### Setting the uniaxial stress of WMo3 (R-3m) by strain along [1-100] under uniaxial stress

Sought here is the strain along [1-100] under uniaxial stress at which WMo3 (R-3m) attains a uniaxial stress of -8.383 GPa, within 0.700 GPa, as calculated with PBE in VASP. Only the following settings are available for the runs: -2.4, -1.2, +1.2 and +2.4 %.

Starting at +2.4 %, the calculation yields 6.847 GPa. It is known that more stretching needs more tensile stress. As the current value is too high, the next setting is +1.2 %, and it gives 3.587 GPa. A straight line through the last two runs reaches the target at about -3.2 %. The nearest available setting is -2.4 %, which gives -7.946 GPa. Since the result falls within the tolerance of the target, the search ends.